For BaS3 (P-42_1m), the biaxial strain in the (110) plane is sought at which the band gap equals 1.28 eV within a tolerance of 0.01 eV. The band gap is calculated with PBEsol using VASP 6.6.1. Calculations are available only at -3, -2, -1 and 0 %.

The search begins at 0 %, where the result is 1.37 eV. A value that is too high at the very edge of the range leaves only one direction open. Accordingly, -2 % is tried next, with a result of 1.28 eV. This is within the tolerance of the target, and the search ends here.